## Progress report: searching crystals that contain nitrogen for a chosen minimum direct gap

Using revPBE in GPAW, we calculate the minimum direct gap of 16 crystals that contain nitrogen one at a time until we find one at 3.257 eV, within 0.200 eV. We did not relax the structures with the same method. They had been relaxed with PBE before these calculations.

The candidates and their known mean atomic mass are listed in the table.

```
candidate            mean atomic mass (u)
MgSiN2 (Pna2_1)                     20.10
Y3GaIn2N6 (P4mm)                    54.18
YSc2N3 (C2/m)                       36.81
Si3N4 (P31c)                        20.04
GaInBN3 (P3m1)                      39.56
InAlN2 (I4_1/amd)                   42.45
Y3AlIn2N6 (P4mm)                    50.62
AlInN2O8 (C2)                       24.82
ScGaBN3 (P3m1)                      27.92
YScAl2Ga4N8 (I-4m2)                 36.17
YAlIn2N4 (Cm)                       50.19
AlGaInN3 (P3m1)                     42.26
Si5GeN8 (Pm)                        23.22
Sc2InN3 (Immm)                      41.13
YAlN2 (I4_1/amd)                    35.98
ScAlInN3 (P3m1)                     38.13
```

For crystals that contain nitrogen, previous results suggest that the mean atomic mass and the minimum direct gap tend to move in opposite directions: a higher mean atomic mass mostly means a smaller minimum direct gap. The search makes use of this.

A first run for YAlN2 yields 1.204 eV. Since the value is too low, we picked MgSiN2, which has a lower mean atomic mass of 20.10 u. The result is 4.471 eV. A linear estimate from the two most recent results gives a mean atomic mass of about 26.00 u. The nearest remaining crystal is AlInN2O8, with 24.82 u, and it gives 3.352 eV. That matches the target of 3.257 eV within the tolerance, and the search ends after three runs.